Which of 11 point defects in crystals that contain selenium reaches a change in volume per atom of -1.57 %, within 0.10 %? To answer this, I computed the change in volume per atom of one candidate at a time with PBE+D3(BJ) in GPAW. Earlier calculations provide the distance to the site's neighbours for each of the candidates. These values are collected in the table below.

| candidate | crystal structure | defect | mean distance to neighbours (Å) |
|---|---|---|---|
| Hf2Se3S | P-3m1 | As-doped, cell of 36 atoms | 2.651 |
| TaMoSe2S2 | P3m1 | Cl-doped, cell of 24 atoms | 2.482 |
| W2Mo2Se7S | Pm | As-doped, cell of 24 atoms | 2.518 |
| MoTeSe | P-6m2 | Br-doped, cell of 24 atoms | 2.642 |
| MgSe | zinc blende | 12.5% I | 3.060 |
| Hf2TiSe3S3 | P3m1 | 16.7% P | 2.613 |
| WMo3TeSe7 | Cm | As-doped, cell of 24 atoms | 2.530 |
| ZrSeS | P3m1 | As-doped, cell of 27 atoms | 2.692 |
| GaIn3Se2S2 | R3m | Bi-doped, cell of 32 atoms | 2.914 |
| NbMoSe4 | P-6m2 | W-doped, cell of 24 atoms | 2.540 |
| Al2Ga6TeSe7 | P3m1 | 16.7% Si | 2.449 |

Among point defects in crystals that contain selenium, a larger distance to the site's neighbours has in earlier calculations mostly gone together with a larger change in volume per atom, and I relied on this to choose the next candidate.

The first candidate was As-doped WMo3TeSe7, for which I obtained a change in volume per atom of -1.09 %.

Since the result is above the target, the next candidate was Cl-doped TaMoSe2S2, with a smaller distance to the site's neighbours of 2.482 Å. This gave -1.62 %.

With this result inside the tolerance, I identified this crystal as the one sought.